We want to find, among 14 crystals that contain copper, a crystal whose net spin moment per atom is 1.721 μB, allowing 0.040 μB. The net spin moment per atom is calculated for one candidate after another with PBE in VASP 6.6.1.

From earlier calculations we already know the mean nearest-neighbour distance of every candidate. They are collected here.

| candidate | structure | mean nearest-neighbour distance (Å) |
|---|---|---|
| Co5Cu2Ag | Pm | 2.49 |
| FeCu3 | Fm-3m | 2.50 |
| CoNi2Cu4Ir | Pc | 2.52 |
| BaCu3Ru4O12 | Im-3 | 2.01 |
| Zn2Cd3CuO6 | P3m1 | 2.06 |
| Mn2ZnCu | P4/mmm | 2.59 |
| CoCu2Ag | P6/mmm | 2.52 |
| NiCuPt | P3m1 | 2.56 |
| NiCu2Pt | P3m1 | 2.56 |
| Cu4SiSnO8 | F-43m | 1.90 |
| MgCu2O4 | R3m | 1.95 |
| HfZnCu2O4 | P-3m1 | 1.90 |
| CuHgC2O6 | R-3 | 1.49 |
| Cu2GeSnO6 | R3 | 1.98 |

In earlier results for crystals that contain copper, the mean nearest-neighbour distance and the net spin moment per atom mostly rise together: a larger mean nearest-neighbour distance tends to come with a larger net spin moment per atom. This informs which candidate we take.

The first candidate is CuHgC2O6, and its net spin moment per atom comes out as 0.100 μB. We are below the target, so we move to a larger mean nearest-neighbour distance and take Mn2ZnCu (2.59 Å). The result is 1.726 μB. This is the crystal we were looking for, and the search ends here.